Our question is simple to state: what share of Hg replaced by Zn brings the mean nearest-neighbour distance of HgTe (zinc blende) to 2.69 Å, to within 0.01 Å? Calculations with PBEsol in VASP will tell us. Runs are available at 0, 25, 50, 75 and 100 % and at no other settings.

Our starting point is 75 %, which gives 2.66 Å. The value is below the target, but a single run does not show the direction. A second run at 25 % gives 2.71 Å. A linear estimate from the last two runs points to about 45 %. The nearest setting available is 50 %, and there the result is 2.69 Å. That is within the tolerance, and no further runs are needed.